A series of r2SCAN calculations in the unnamed plane-wave code was undertaken to establish the pressure at which the density of ZrMo2 (cubic Laves) lies within 0.020 g/cm³ of 8.597 g/cm³. It should be noted that results can be obtained only at 0, 2.5, 5 and 10 GPa.

The initial run was made at 10 GPa and produced 9.004 g/cm³. Because pressure raises the density, a value that is too high indicates which side of the range to pursue. The run at 2.5 GPa was chosen on that basis and yields 8.703 g/cm³.

On a straight-line estimate through the last two results, the target lies at about -0.1 GPa. The next run was therefore made at 0 GPa, the nearest possible setting, and gave 8.596 g/cm³. The result is within the tolerance, so no further runs are required.

The table below gives the complete record of runs, arranged in the order in which they were made.

```
pressure (GPa),density (g/cm³)
10,9.004
2.5,8.703
0,8.596
```